Screening crystals that contain antimony by transverse speed of sound

The search asks which of 11 crystals that contain antimony has a transverse speed of sound of 1.34 km/s, within 0.03 km/s. The transverse speed of sound is calculated with PBE in the unnamed plane-wave code, one candidate at a time.

The table below shows the mean nearest-neighbour distance of every candidate, as known from earlier calculations.

| candidate | structure | mean nearest-neighbour distance (Å) |
|---|---|---|
| Ga3InSb4 | Amm2 | 2.7138 |
| GaIn2Sb2P | P3m1 | 2.6487 |
| Ga3In2Sb5 | C2 | 2.7297 |
| AlGa5Sb2As4 | P1 | 2.5166 |
| NiSbO3 | R3 | 2.0586 |
| AlGaSbAs | R3m | 2.5412 |
| Al2SbAs | R3m | 2.5402 |
| Al2SbAs | P-4m2 | 2.5578 |
| Ga2SbP | P-4m2 | 2.5158 |
| Sb2Te2Se | P2_1/m | 2.8857 |
| LiSbS3 | R3c | 2.5072 |

In earlier results for crystals that contain antimony, a lower transverse speed of sound mostly appears together with a larger mean nearest-neighbour distance, and the search used this relation to decide which candidates to calculate.

A first calculation, for AlGa5Sb2As4, returns 2.67 km/s. The result is too high. A crystal with a larger mean nearest-neighbour distance is chosen next, namely Ga3In2Sb5, with 2.7297 Å, and the calculation gives 2.13 km/s. Being above the target, this calls for a larger mean nearest-neighbour distance. The next candidate is therefore Sb2Te2Se, whose mean nearest-neighbour distance of 2.8857 Å leads to 1.32 km/s. This crystal is therefore the one the search was looking for, found after three runs.